# Finding the pressure that gives CaZn2P2 (P-3m1) a target density

Calculations with LDA in CP2K are used to find the pressure at which CaZn2P2 (P-3m1) has a density of 5.1 g/cm³, within 0.1 g/cm³. Runs are available only at the following settings: 0, 5, 10 and 20 GPa.

A first calculation at 0 GPa gives 4.3 g/cm³. It is known that pressure raises the density. As the value so far is too low, 5 GPa is the appropriate next setting. It yields 4.5 g/cm³. The last two runs define a straight line that meets the target at about 20.0 GPa. The nearest possible setting, 20 GPa, yields 5.1 g/cm³. This is within the tolerance of the target, and the search ends after three runs.